The aim was to find which of 12 crystals that contain chromium has a transverse speed of sound of 3.54 km/s to within 0.10 km/s. Candidates were calculated one after another with UPET at the PET-OMat-S level. The following table gives the known mean atomic mass for each candidate.

```
candidate	structure	mean atomic mass (u)
Cr12CdHgGe2	Fm-3	67.64
NbCrC2	P-6m2	42.23
HfTa2CrN4	P3m1	81.05
CrAgTe2	P-3m1	103.77
Ti6CrSiC4	P-6m2	34.61
TaCrAlC	P6_3mc	67.98
Zr2CrCN2	P-3m1	45.74
CrWSi4	Cmmm	58.03
CrCdSe2	R3m	80.59
Hf2CrMoN4	P4mm	70.12
TiNbCr2O8	Cmmm	31.06
CrWP2	P3m1	74.45
```

Candidates were selected with the help of earlier results for crystals that contain chromium, which show that a higher mean atomic mass mostly coincides with a lower transverse speed of sound.

The search was started with HfTa2CrN4, giving 2.18 km/s. The value being below the target, the next candidate was CrWSi4, which has a lower mean atomic mass (58.03 u). It gave 4.66 km/s. A straight line through the last two results put the target at a mean atomic mass of about 68.43 u. Of the candidates left, TaCrAlC came nearest, at 67.98 u, and gave 3.51 km/s. Since this result lies within the tolerance, the search was concluded with this crystal.